The question here is which of 13 crystals of space group R3m that contain phosphorus has a minimum direct gap of 0.680 eV, within 0.030 eV. The minimum direct gap is calculated with LDA in CP2K 2026.2, one candidate at a time. The following table gives the formation energy of the candidates, as found in earlier calculations.

```
candidate,formation energy (eV/atom)
In2PBr,-0.28
Al4Sb2AsP,-0.32
Al3GaAs3P,-0.48
Al2In2As3P,-0.34
SiPbAsP,0.06
Ga3BP4,-0.25
Al2AsP,-0.56
GaInAsP,-0.28
InPO3,-1.77
GePbAsP,0.10
Al3GaInP5,-0.49
Al2Ga3As3P2,-0.44
Ga2PBr,-0.34
```

The choice is guided by a trend seen in earlier results for crystals of space group R3m that contain phosphorus: a higher formation energy mostly comes with a smaller minimum direct gap. The search opens with Al3GaAs3P, whose minimum direct gap is 1.380 eV. The value lies above the target, so the next candidate should have a higher formation energy. We choose SiPbAsP (0.06 eV/atom) and obtain 1.101 eV. Being above the target, this points to a higher formation energy, so we try GePbAsP at 0.10 eV/atom. It yields 0.683 eV. The result agrees with 0.680 eV within the tolerance, so this is the crystal that was sought.